We want the pressure that brings the c-axis lattice thermal conductivity at 300 K of MoN2 (P6_3/mmc) to 164 W/(m K), allowing 2 W/(m K) either way. Calculations with PET-OMat-S+D3(BJ) in UPET settle this. Calculations are only available at the following settings: 0, 5, 10, 15 and 20 GPa.

We start at 15 GPa, which gives 183 W/(m K). We are above the target but do not yet know which way to go, so we also run at 10 GPa. That gives 173 W/(m K). Following a straight line through the last two runs, the target falls at about 5.5 GPa. So the next run is at 5 GPa, the nearest available setting, giving 163 W/(m K). With that, the result is within the tolerance and the search is done.